Matching a wanted density within crystals of three elements

Which of 8 crystals of three elements has a density of 5.83 g/cm³, within 0.10 g/cm³? The density is computed one candidate at a time with PBEsol+D3 in GPAW. Candidates and their known mean atomic mass:

| candidate | structure | mean atomic mass (u) |
|---|---|---|
| GaAlAs2 | P-4m2 | 61.6 |
| Al2SeS | P-3m1 | 41.2 |
| Cd2SeS | P-6m2 | 84.0 |
| CsPbF3 | cubic perovskite | 79.4 |
| GaBN2 | P-4m2 | 27.1 |
| CsNa2As | Heusler | 63.5 |
| Na2GeO3 | Cmc2_1 | 27.8 |
| KClF2 | R-3m | 28.1 |

For crystals of three elements, previous calculations show mean atomic mass and density mostly rising together: a higher mean atomic mass, a higher density. The choice follows from that.

1. First up: Cd2SeS, giving 6.71 g/cm³.
2. Too high. A lower mean atomic mass should help, so CsNa2As (63.5 u) comes next and yields 3.80 g/cm³.
3. Linear estimate: the target sits at a mean atomic mass near 77.8 u. Of the remaining candidates, CsPbF3 (79.4 u) is closest, giving 6.05 g/cm³.

The search stops here with no candidate found. Both the data so far and the guiding rule point to a mean atomic mass between 63.5 u and 79.4 u. No untried crystal has one in that range. The closest after three runs was the value for CsPbF3, 6.05 g/cm³.